The aim here is to find the share of In replaced by Al at which In2AsP (Cm) attains a lattice parameter b of 4.24 Å, to within 0.01 Å. The lattice parameter b is computed with r2SCAN in GPAW. It should be kept in mind that the calculations were restricted to 0, 16.7, 66.7, 83.3 and 100 %.

The first run, at 100 %, gives 3.95 Å.

With the extreme setting already giving too low a value, the search can only proceed in one direction. The next run therefore uses 83.3 %, and the value it gives is 3.99 Å.

The last step went in the right direction but not far enough, so the next run goes further, to 66.7 %. It gives 4.04 Å.

From a linear estimate based on the last two runs, the target should lie near 0 %. A run at the nearest available setting, 0 %, gives 4.24 Å.

That result is close enough to the target, so no further runs are needed. In total the search took four runs.